**Search for a target density among crystals of space group Pmm2 that contain tin**

I look among 9 crystals of space group Pmm2 that contain tin for one with a density of 5.04 g/cm³, to within 0.10 g/cm³. Each candidate is calculated in turn with SCAN in VASP. The mean atomic mass of each candidate, known before the search:

| candidate | mean atomic mass (u) |
|---|---|
| SnPbBi2O6 | 84.0 |
| GeSn2C | 80.5 |
| Si2Ge3Sn2C | 65.4 |
| SiGeSn2 | 84.5 |
| HgSnTeSe | 131.5 |
| InAg5Sn2 | 111.4 |
| Si3Ge2SnC2 | 46.5 |
| SiGeSn | 73.1 |
| Si2Ge3SnPbC | 76.5 |

For crystals of space group Pmm2 that contain tin, earlier results suggest that the density is mostly higher where the mean atomic mass is higher. I pick candidates on that basis.

For SnPbBi2O6, the first candidate, the density is 8.35 g/cm³. Too high. I switch to a lower mean atomic mass, choosing Si3Ge2SnC2 at 46.5 u: 4.66 g/cm³. Too low, so next a crystal with a higher mean atomic mass: Si2Ge3Sn2C, at 65.4 u. It gives 5.10 g/cm³. This is the crystal sought. Search finished after three runs.